Choosing the biaxial strain in the (001) plane that gives FeCo2Pd (I4/mmm) a wanted volume per atom

At which biaxial strain in the (001) plane does the volume per atom of FeCo2Pd (I4/mmm) come to 12.194 Å³, within 0.020 Å³? This is answered with calculations in VASP, using r2SCAN. Runs can be carried out at -2.4, -1.2, 0, +1.2 and +2.4 % and at no other settings.

We begin with a run at 0 %. This gives 12.309 Å³. The current value is too high. From physics, stretching a crystal usually gives it more volume. The search therefore moves to -2.4 %. This run gives 12.061 Å³. The last two runs define a straight line. That line meets the target at about -1.1 %. The next run is at the nearest available setting, -1.2 %, and gives 12.188 Å³. The search is complete. At -1.2 % the result is 12.188 Å³, close enough to 12.194 Å³.

The runs described above are summarized in the next table. Their order is the order in which they were made.

| strain (%) | volume per atom (Å³) |
|---|---|
| 0 | 12.309 |
| -2.4 | 12.061 |
| -1.2 | 12.188 |